For Pt2Si3 (P6_3/mmc), we looked for the biaxial strain in the (0001) plane at which the density was 9.889 g/cm³, give or take 0.010 g/cm³. We ran PBE in the unnamed code at one setting after another. We could only run calculations at -2.25, -1.5, -0.75 and 0 %, so we limited the search to these settings.

We began with a run at 0 %, which gave 9.685 g/cm³. We were too low at this stage. Since stretching a crystal usually lowers its density, we moved to -1.5 %, on the side that should correct this. That run gave 9.884 g/cm³. Since this was close enough to the target of 9.889 g/cm³, no further runs were needed.